The question here is which pressure gives TaSbO5 (I4mm) a density of 4.78 g/cm³, within 0.04 g/cm³, and we settled it with MACE-MPA-0 calculations in MACE 0.3.16. The available runs are restricted to 0, 5, 10 and 20 GPa, and intermediate settings were not computed.

At 10 GPa, the starting point, the result is 5.18 g/cm³. It is known that pressure raises the density. As the value so far is too high, the search turned to 5 GPa, where the result was 4.99 g/cm³. From a straight line through the two latest points, the target should lie at about -0.5 GPa. The closest setting, 0 GPa, gives 4.79 g/cm³. The result falls within the tolerance, so no further runs are needed. In total the search took three runs.